## Which biaxial strain in the (001) plane gives the target minimum direct gap in ZrTiO4 (I-4m2)

The question is what biaxial strain in the (001) plane brings the minimum direct gap of ZrTiO4 (I-4m2) to 2.46 eV, give or take 0.01 eV. It is settled by LDA calculations in VASP 6.6.1. Runs are possible only at -1, 0, +1 and +2 %.

The first run, at 0 %, gives 2.51 eV. That is too high, and one run does not show which way to go. A second run at +1 % gives 2.46 eV. The result is within the tolerance. The search is complete after two runs.